Which biaxial strain in the (110) plane gives CsBr (CsCl type) the wanted band gap

I looked for the biaxial strain in the (110) plane that brings the band gap of CsBr (CsCl type) to 6.77 eV, within 0.01 eV, using G0W0@PBE in VASP and trying one setting after another. I should add that the structures used here had already been relaxed with PBEsol. Runs are possible only at -2.4, -1.2, 0, +1.2 and +2.4 %, so that is the set of settings to choose from.

The first run, at 0 %, gave 6.91 eV. Since the result was too high and one point alone gives no direction, I added a run at +1.2 %, which came out at 6.84 eV. Drawing a straight line through the last two results puts the target at roughly +2.4 %. The closest setting I could use was +2.4 %, and there the result was 6.77 eV. Since this lies within the tolerance, the search was complete after three runs.